For CoSi2 (fluorite), the share of Si replaced by Ge required for a density of 6.7 g/cm³ within 0.1 g/cm³ is located by successive SOGGA11 runs in VASP. Calculations are available only at the following settings: 0, 25, 75 and 100 %.

At 0 %, the initial calculation yields 4.9 g/cm³. An extreme setting was tried first. Its result was too low, which leaves only the settings on one side of it. Of these, 25 % is run next and gives 5.5 g/cm³.

A linear fit to the two most recent results places the target near 75 %. At 75 %, the nearest setting available, the result is 6.7 g/cm³. The setting 75 % yields 6.7 g/cm³, which satisfies the target of 6.7 g/cm³. Three runs were needed.

The table below lists every run in the sequence in which it was carried out.

| share replaced (%) | density (g/cm³) |
|---|---|
| 0 | 4.9 |
| 25 | 5.5 |
| 75 | 6.7 |